To find where the lattice parameter b of In3Cu2Ag5 (Pm) comes to 2.9858 Å, within 0.0040 Å, we vary the pressure and calculate each setting with WC in SIESTA. We can compute the crystal only at 0, 1.5, 3 and 6 GPa.

At 6 GPa, the calculation returns 2.9470 Å. So far the result is too low, and physics points the way: pressure usually shortens the lattice parameters. The search therefore tries 1.5 GPa and obtains 3.0096 Å. A straight line through the last two runs reaches the target at about 3.2 GPa. The nearest available setting is 3 GPa, and it gives 2.9839 Å. That is within the tolerance, so the search stops here.